We have been determining, by calculation with PET-MAD-S 1.6 in UPET 0.3.1, which biaxial strain in the (100) plane gives In6Se7 (P2_1/m) a volume per atom of 26.03 Å³ to within 0.04 Å³. Our runs are restricted to -2.25, -1.5, -0.75 and 0 %, which means any answer must come from among these points.

We began at 0 % and obtained 26.27 Å³. Since stretching a crystal usually gives it more volume, and the value found so far was too high, the search shifted to −1.5 %, where the result was 25.80 Å³. A linear estimate from the latest two points places the target at roughly −0.77 %, and the run at the nearest setting, −0.75 %, returned 26.03 Å³. The target of 26.03 Å³ is therefore met at −0.75 %, where the value is 26.03 Å³, and three runs were needed to get there.

The following table gathers the runs covered so far and keeps them in the order in which they were done.

| strain (%) | volume per atom (Å³) |
|---|---|
| 0 | 26.27 |
| −1.5 | 25.80 |
| −0.75 | 26.03 |